SrTe (rock salt): the pressure is sought at which the volume per atom equals 36.92 Å³ within 0.10 Å³. Runs use PBE in GPAW 26.7.0. Runs are available only at 0, 0.5, 1 and 2 GPa.

First run, at 0 GPa: 37.94 Å³.

The result so far is too high, and pressure lowers the volume per atom. This points to 1 GPa, which gives 36.87 Å³.

The target was 36.92 Å³. This result is within tolerance, and the search stops here.